The target is a mean nearest-neighbour distance of 1.993 Å for ZrTiO4 (Cmmm), with a tolerance of 0.001 Å. Runs with PET-OMAD-S in UPET are made at different values of the biaxial strain in the (100) plane until it is met. Calculations are available only at -1.6, -0.8, 0, +0.8 and +1.6 %.

A first run at 0 % gives 1.984 Å. The value so far is too low. It is known that stretching a crystal usually moves its atoms apart. The next run therefore uses +0.8 %, which gives 1.988 Å. The last two runs define a straight line that meets the target at roughly +1.80 %. The setting +1.6 % lies closest to this. It gives 1.992 Å. With this value the target is reached within the tolerance. The search is complete.

The following table summarizes every run in chronological order.

\begin{tabular}{lr}
\hline
strain (\%) & mean nearest-neighbour distance (Å) \\
\hline
0 & 1.984 \\
0.8 & 1.988 \\
1.6 & 1.992 \\
\hline
\end{tabular}